**Screening crystals that contain lithium for a chosen value of band gap**

I want to find which of 10 crystals that contain lithium has a band gap of 2.192 eV, within 0.200 eV. I calculate the band gap one candidate at a time with WC in ABINIT.

Each candidate is listed with its mean atomic mass, known beforehand.

```
candidate         mean atomic mass (u)
Li6SbAs (P4/nmm)                  29.8
LiCl (rock salt)                  21.2
LiInPtSn (F-43m)                 108.9
LiI (wurtzite)                    66.9
LiAlTe2 (P3m1)                    72.3
LiTiAlPd (F-43m)                  47.1
LiInTe2 (P3m1)                    94.2
KLiTe (P4/nmm)                    57.9
LiCdPtSn (F-43m)                 108.3
LiScS2 (R-3m)                     29.0
```

Earlier results for crystals that contain lithium show that those with a higher mean atomic mass mostly have a smaller band gap. I use this to guide the choice. The first candidate is LiI, and its band gap comes out as 4.302 eV. That is too high, so I take a crystal with a higher mean atomic mass: LiCdPtSn, with 108.3 u. It gives 0.000 eV. The last two results define a straight line that reaches the target at a mean atomic mass of about 87.2 u. Of the candidates not yet calculated, LiInTe2 (94.2 u) is closest, and its result is 0.355 eV. To bring the value up I go to a lower mean atomic mass: LiAlTe2 at 72.3 u gives 0.575 eV. After four runs, I have not found a suitable crystal. The results and the search rule place the wanted mean atomic mass between 66.9 u and 72.3 u, and no remaining candidate lies there. LiAlTe2 came closest, with 0.575 eV.